At what pressure does the volume per atom of HfTiN2 (P4/mmm) reach 10.39 Å³, within 0.01 Å³? To be settled by PBEsol calculations in SIESTA 5.4.2. Possible settings for the runs: 0, 2, 4 and 6 GPa only.

Began at 6 GPa and got 10.33 Å³.

The result is too low, and pressure lowers the volume per atom. Moved to 4 GPa accordingly, which gives 10.39 Å³. That meets the target of 10.39 Å³ within tolerance. No further runs needed.